**Which of the films with (11-20) faces has the ionisation energy I want?**

The aim is a crystal with an ionisation energy of 4.12 eV, within 0.06 eV, chosen from 9 films with (11-20) faces. Candidates are calculated one by one with vdW-DF-C09 in SIESTA 5.4.2. These values rest on structures that had already been relaxed, using PBE rather than the present method. From earlier calculations I already know the band gap of each candidate:

```
candidate          crystal structure    film  band gap (eV)
AlInSbAs(11-20)                 P3m1  15.3 Å          0.561
ScGaN2(11-20)                   P3m1   8.5 Å          1.776
AlWN2(11-20)                    P3m1   6.0 Å          0.338
Li4CuAgSb2(11-20)                R3m  11.5 Å          0.160
MgZnCdO3(11-20)                 P3m1  10.1 Å          1.129
GeSnTeSe(11-20)                  R3m   6.4 Å          0.640
Al2AsP(11-20)                   P3m1   9.9 Å          1.692
CrAuO2(11-20)                   R-3m   9.1 Å          0.199
Al2Ga3As5(11-20)                 R3m   8.1 Å          1.147
```

For films with (11-20) faces, I know from earlier results that the ionisation energy mostly rises with the band gap. Where I need a higher ionisation energy, I pick a candidate whose band gap is larger. To begin, I calculate Li4CuAgSb2(11-20) and obtain an ionisation energy of 3.50 eV. That is too low, so I turn to a crystal with a larger band gap: AlInSbAs(11-20), at 0.561 eV. It gives 4.83 eV. Drawing a straight line through the two latest points, I expect the target at a band gap of about 0.347 eV. I take AlWN2(11-20), at 0.338 eV, the nearest one left, and obtain 3.91 eV. Let me sum up where the search stands after three runs. Judging by the results and the rule I followed, the band gap I need lies between 0.338 eV and 0.561 eV. No candidate left untried has a band gap in that window. The best I found was 3.91 eV, for AlWN2(11-20).